The aim was to find which of 16 crystals of space group C2/m had a net spin moment per atom of 1.955 μB, within 0.070 μB. The net spin moment per atom was calculated for one candidate at a time with PBEsol in GPAW. The density of states near the Fermi level of each candidate was known from earlier calculations and is listed below.

| candidate | DOS within 0.2 eV of the Fermi level (states/eV per atom) |
|---|---|
| NaNiO2 | 0.228 |
| Fe5Ni2 | 1.087 |
| Co2PtIr | 1.267 |
| Mn2Cu3 | 0.770 |
| MnFeCo2 | 1.243 |
| SrHfFe4Ge4 | 0.641 |
| FeCo3 | 0.958 |
| FeCo2Ni3 | 1.079 |
| Co3Ni2 | 0.965 |
| FeNiB8 | 0.446 |
| FeAu3 | 0.686 |
| Co5Pd2 | 1.034 |
| Co5Pd3 | 1.001 |
| Fe2Co3 | 1.060 |
| CaTiMn4Si4 | 0.566 |
| VPt2Te2Se4 | 0.560 |

Among crystals of space group C2/m, a higher density of states near the Fermi level had mostly gone with a larger net spin moment per atom in earlier results. The search used this as a guide, within crystals of space group C2/m only.

The first candidate was VPt2Te2Se4, with a calculated net spin moment per atom of 0.176 μB.

Too low. A higher density of states near the Fermi level was sought, and MnFeCo2, at 1.243 states/eV per atom, gave 2.003 μB.

This was the crystal sought, and the search for 1.955 μB ended after two runs.